Which of the crystals that contain yttrium has the wanted Debye temperature

The task: find, among 12 crystals that contain yttrium, a crystal whose Debye temperature equals 358.4 K to within 20.0 K. PBE calculations in Quantum ESPRESSO 7.5 handle one candidate at a time. Earlier calculations give the mean nearest-neighbour distance of each candidate, as the following table lists.

```
candidate     structure  mean nearest-neighbour distance (Å)
YSc2AlN4           P2/m                                 2.23
YPtBi      half-Heusler                                 2.92
YP            rock salt                                 2.83
Y3PbC             Pm-3m                                 2.66
YAs           rock salt                                 2.91
YSc2N3            P-3m1                                 2.31
YIn2N3            P-3m1                                 2.39
YZn           CsCl type                                 3.09
YN            rock salt                                 2.45
YScInN3            P3m1                                 2.33
YS            rock salt                                 2.77
YTi3N4            Pm-3m                                 2.22
```

Earlier results for crystals that contain yttrium show that those with a larger mean nearest-neighbour distance mostly have a lower Debye temperature. We use this to guide the choice.

YSc2N3 comes first. Its Debye temperature is 745.3 K. We need a larger mean nearest-neighbour distance and take YAs, with 2.91 Å. It returns 345.6 K. This meets the target 358.4 K, so this crystal is the one we look for. The search ends after two runs.